To locate the biaxial strain in the (001) plane giving a mean nearest-neighbour distance of 1.639 Å (within 0.001 Å) for ScPO4 (I4_1/amd), a series of LDA calculations was run in SIESTA 5.4.2. The grid of settings comprised -1, -0.5, 0, +0.5 and +1 % only.

The first run, at 0 %, gave 1.636 Å. The value obtained so far was too low. Since stretching a crystal usually moves its atoms apart, the next run used +0.5 %, which gave 1.639 Å. This agreed with the target of 1.639 Å within the tolerance, and no more runs were needed after two runs.